The question is which of 14 crystals that contain lead has a band gap of 1.351 eV, within 0.100 eV. The band gap is calculated with HSE06@PBE in GPAW, one candidate at a time. The crystal structures were relaxed beforehand with PBEsol, not with the method used for these values. The table below gives the known mean atomic mass of each candidate.

| candidate | structure | mean atomic mass (u) |
|---|---|---|
| CaZr2PbS6 | Pmm2 | 62.21 |
| Si2PbC3 | P3m1 | 49.90 |
| Ge3PbTe4 | Cm | 116.94 |
| MgPbSeS | R3m | 85.63 |
| Zr2SnPbO6 | R3m | 60.44 |
| Pb2SeS | Imma | 131.36 |
| Cs2Pb2BrCl5 | I4/mmm | 93.74 |
| Mg2Zn3PbTe6 | P3m1 | 101.46 |
| SrHf2PbS6 | Amm2 | 84.42 |
| Al2PbS4 | Cccm | 55.63 |
| SrHf2PbSe6 | Amm2 | 112.56 |
| Pb3As2O8 | C2 | 69.19 |
| LiRePb2O6 | Fm-3m | 70.35 |
| NaRePb2O6 | Fm-3m | 71.96 |

What helps in picking candidates is that, for crystals that contain lead, earlier results mostly pair a higher mean atomic mass with a smaller band gap.

Starting with Pb3As2O8, the result is 4.585 eV. Too high. A higher mean atomic mass should help, so Ge3PbTe4 is next, with a mean atomic mass of 116.94 u, and it gives 0.899 eV. The linear estimate through the last two runs is a mean atomic mass near 111.08 u. The best match left is SrHf2PbSe6, with 112.56 u, giving 1.289 eV. So this crystal is the one, found after three runs.